Among 10 crystals that contain oxygen, a crystal is sought whose minimum direct gap equals 7.72 eV, within 0.20 eV. Each candidate is calculated in turn with G0W0@PBE in VASP. The geometries come from an earlier relaxation with PBE. The table below gives the mean atomic mass of each candidate, which is available in advance.

| candidate | structure | mean atomic mass (u) |
|---|---|---|
| GeCO4 | F-43m | 24.8 |
| BaCaSeO | P4/mmm | 68.1 |
| LaAgSO | P4/nmm | 73.7 |
| Ba2HfTiO6 | Pmm2 | 59.7 |
| ZrSi2O6 | C2 | 27.0 |
| GePb2O6 | C2 | 64.8 |
| HfSnO4 | Cmmm | 60.2 |
| AlBO3 | R-3c | 17.2 |
| Y2HfTiO7 | Cm | 46.9 |
| HfTiPb2O6 | P4/mmm | 73.7 |

Earlier results for crystals that contain oxygen show that those with a higher mean atomic mass mostly have a smaller minimum direct gap, and this guides the choice.

The first candidate is BaCaSeO, with a calculated minimum direct gap of 2.89 eV. A lower mean atomic mass is needed after this low result, and ZrSi2O6, at 27.0 u, is calculated next, giving 7.67 eV. With this value inside the tolerance, the search is complete after two runs.